We look for a crystal with a minimum optical phonon frequency of 78.89 cm⁻¹, give or take 4.00 cm⁻¹, among 14 crystals of the NiAs type. The calculations use PBEsol in the unnamed plane-wave code and are done for one candidate at a time. Before the search, we gather the mean nearest-neighbour distance of each candidate from earlier calculations into a table.

\begin{tabular}{lr}
\hline
candidate & mean nearest-neighbour distance (Å) \\
\hline
GaAs & 2.662 \\
PdTe & 2.781 \\
TiGe & 2.596 \\
CrS & 2.374 \\
CoSe & 2.414 \\
PdSe & 2.618 \\
CdAu & 2.766 \\
NiAs & 2.418 \\
VS & 2.353 \\
PtBi & 2.805 \\
NiS & 2.340 \\
TiSi & 2.643 \\
TaS & 2.496 \\
AlAs & 2.621 \\
\hline
\end{tabular}

Since earlier results for crystals of the NiAs type show the minimum optical phonon frequency mostly falling as the mean nearest-neighbour distance rises, we choose candidates with this in mind.

Starting with PtBi, we find a minimum optical phonon frequency of 69.17 cm⁻¹.

Since the value is too low, we look for a smaller mean nearest-neighbour distance. CdAu, at 2.766 Å, gives 83.61 cm⁻¹.

Drawing a straight line through the last two points, we expect the target near a mean nearest-neighbour distance of 2.779 Å. The closest remaining candidate is PdTe, at 2.781 Å, which yields 77.96 cm⁻¹.

This crystal meets the requirement, and we stop here after three runs.